## Search over pressure for the band gap of Al6AsP5 (P3m1)

Goal: find the pressure at which Al6AsP5 (P3m1) has a band gap of 1.26 eV, within 0.01 eV. We use PBE calculations in ABINIT. Structure relaxation was done with PBEsol prior to the calculations listed here. The data set covers 0, 1, 2 and 3 GPa and no other settings.

The first run, at 0 GPa, gives 1.29 eV.

At the end setting of the first run, the value was too high. So the search can only move one way. 1 GPa comes next, with a result of 1.26 eV. Result: 1 GPa, with 1.26 eV. This meets the target. The search used two runs.